This section determines the pressure at which NiCu (R-3m) attains a lattice parameter a of 2.5021 Å, with a tolerance of 0.0010 Å. All runs use PBE in VASP 6.6.1. The settings open to calculation are 0, 1.5, 3 and 4.5 GPa.

A first calculation at 0 GPa gives 2.5157 Å. The value so far is too high. It is known that pressure usually shortens the lattice parameters. The next setting is therefore 3 GPa, on the side this points to. It gives 2.5016 Å. This meets the target of 2.5021 Å within the tolerance. The search stops after two runs. An interpolation between the runs places the exact value of 2.5021 Å near 2.89 GPa.